A transverse speed of sound of 4.065 km/s, within 0.090 km/s, is sought among 12 crystals of space group Immm, calculating the candidates one by one with MACE-MPA-0 in MACE 0.3.16. Earlier calculations supply the mean nearest-neighbour distance of the candidates, which the table below collects.

| candidate | mean nearest-neighbour distance (Å) |
|---|---|
| AlIn2Fe3Co6 | 2.483 |
| Sr3Ni2O5 | 2.158 |
| Nb2CuSi2 | 2.448 |
| LuY2N3 | 2.413 |
| Y3SbP2 | 2.843 |
| Mg4ZnO5 | 2.125 |
| Rh2Ru | 2.679 |
| Mg3Ag | 2.859 |
| In3Au | 2.974 |
| Ca2Mg2CdO5 | 2.224 |
| Hf3Ti2C5 | 2.239 |
| ZrHf4N5 | 2.250 |

Since earlier results for crystals of space group Immm mostly pair a larger mean nearest-neighbour distance with a lower transverse speed of sound, the search is steered accordingly.

The search starts with Mg4ZnO5, which gives 4.915 km/s. Too high. Moving to a larger mean nearest-neighbour distance, the next candidate is LuY2N3 (2.413 Å), which gives 4.029 km/s. The crystal sought is thus found, its value meeting the target of 4.065 km/s within the tolerance.